### Screening crystals that contain indium for transverse speed of sound

Which of 11 crystals that contain indium has a transverse speed of sound of 1.82 km/s, within 0.06 km/s? The transverse speed of sound is calculated with SevenNet-l3i5 in SevenNet 0.13.0, one candidate at a time.

The table lists the mean nearest-neighbour distance of each candidate from earlier calculations.

```
candidate            mean nearest-neighbour distance (Å)
Al10GaInAs12 (Amm2)                                 2.49
Na2AlIn (F-43m)                                     3.13
Eu3In2O5F2 (I4/mmm)                                 2.30
Al2Ga2InSb5 (C2)                                    2.71
AlIn5Sb2As4 (Pmm2)                                  2.65
GaInCu2O4 (P-3m1)                                   1.92
InCdSbSe (R3m)                                      2.75
LiInO (P4/mmm)                                      2.16
Al2In4As5P (Cm)                                     2.56
InAlN2 (P-4m2)                                      1.99
Ga2In4As5P (Cm)                                     2.56
```

The choice among crystals that contain indium is guided by earlier results. Within crystals that contain indium, a larger mean nearest-neighbour distance mostly comes with a lower transverse speed of sound.

For Al10GaInAs12, the first candidate, the transverse speed of sound comes out as 2.80 km/s. This is too high, so a crystal with a larger mean nearest-neighbour distance is next: Na2AlIn, at 3.13 Å. It gives 1.59 km/s. The target lies above this value, so InCdSbSe, at a smaller mean nearest-neighbour distance of 2.75 Å, is calculated next: 1.56 km/s. Against expectation, InCdSbSe gives a value further from the target. The mean nearest-neighbour distance is not the whole story, and further candidates follow. Since the value is below the target, AlIn5Sb2As4 is chosen for its smaller mean nearest-neighbour distance of 2.65 Å. Its result is 1.93 km/s. Linear estimation places the target at a mean nearest-neighbour distance near 2.68 Å. Among the candidates left, Al2Ga2InSb5 lies nearest, at 2.71 Å, and its result is 1.85 km/s. The search ends with this crystal, which meets the target of 1.82 km/s after five runs.